It is to be determined which of 13 crystals of space group Fm-3m that contain bromine reaches a band gap of 4.05 eV, with a tolerance of 0.20 eV. The calculations are run one candidate at a time in VASP, with PBEsol.

For reference, volume per atom is listed below for all candidates, taken from calculations made earlier.

```
candidate	volume per atom (Å³)
K2SnBr6	32.40
Cs2InBiBr6	39.59
K6Br3N	38.02
Cs2PdBr6	32.82
Cs2CuPbBr6	32.29
NaSr2BrO6	12.40
Cs3LaBr6	48.50
K2CuPbBr6	31.44
Cs3LuBr6	43.99
Rb2CuPbBr6	31.76
Cs3ScBr6	41.94
Cs2MoBr6	33.11
Na2CuPbBr6	30.92
```

Previous calculations on crystals of space group Fm-3m that contain bromine mostly show a larger band gap for those with a larger volume per atom. The search was guided accordingly.

1. The search is started with Rb2CuPbBr6. Its band gap is found to be 0.00 eV.
2. The value lies below the target, and a candidate with a larger volume per atom is taken: Cs3LuBr6 (43.99 Å³), which gives 4.05 eV.

With this, the sought crystal is found, and no further candidates were calculated.